We want to find the biaxial strain in the (001) plane at which MgF2 (rutile) has a strain normal to the plane of −0.65 %, with a tolerance of 0.10 %. To do this, we run PBE calculations in Quantum ESPRESSO 7.5 at several settings. Only a fixed set of settings is available for the runs, namely -2, -1, +1 and +2 %.

At −1 %, the starting point, the calculation yields 0.64 %. The result so far is too high. Since a crystal that is stretched in a plane usually gets thinner across it, the next setting should lie on the side that corrects this, so we ran +1 %, which gave −0.59 %. This result meets the target within the tolerance, so we stopped the search at this point.